We want the density of ZrHfSe3S (P3m1) to come to 6.29 g/cm³, give or take 0.02 g/cm³, by changing the biaxial strain in the (0001) plane. Each run is a calculation with PBE+D3(BJ) in GPAW. Only the following settings are available for runs: -1.5, -0.75, 0, +0.75 and +1.5 %.

The first run, at 0 %, gives 6.32 g/cm³. At this stage the value is too high. Physics helps with the next step: stretching a crystal usually lowers its density. We therefore choose +0.75 %, which gives 6.24 g/cm³. Between 0 % and +0.75 %, which are adjacent settings, the result crosses the target of 6.29 g/cm³. Neither of them is within the tolerance, however. Of the two, 0 % comes closest with 6.32 g/cm³. Drawing a straight line between the two results, we would expect the target at about +0.28 %.